This section describes a search over 11 crystals of space group P-6m2 that contain germanium. The target is a minimum optical phonon frequency of 75.9 cm⁻¹, with a tolerance of 4.0 cm⁻¹, and each minimum optical phonon frequency is computed with r2SCAN in the unnamed plane-wave code, one candidate at a time.

From earlier calculations, the volume per atom of each candidate is already known. The values are listed below.

```
candidate  volume per atom (Å³)
Ge3C                       17.4
TaRuGe                     15.3
RuMoGe                     14.5
Ge3Sn                      25.8
NbRuGe                     15.3
SiGe                       21.3
W2SiGe                     15.3
SiGe3                      22.1
VRuGe                      14.0
Mo2GeC                     12.9
EuAlGe                     23.5
```

In crystals of space group P-6m2 that contain germanium, as earlier results show, the minimum optical phonon frequency mostly decreases as the volume per atom becomes larger. This served as our guide in the search. Our first candidate, EuAlGe, gives a minimum optical phonon frequency of 64.6 cm⁻¹. The result is below the target. We therefore pick SiGe3, whose volume per atom is smaller at 22.1 Å³, and obtain 55.2 cm⁻¹. With SiGe3 the value went the wrong way, contrary to the rule of thumb. This shows that the volume per atom alone does not decide the result, and the search goes on. To bring the value up, we take SiGe, which has a smaller volume per atom (21.3 Å³). This gives 77.1 cm⁻¹. This crystal therefore meets the requirement, which completes the search after three runs.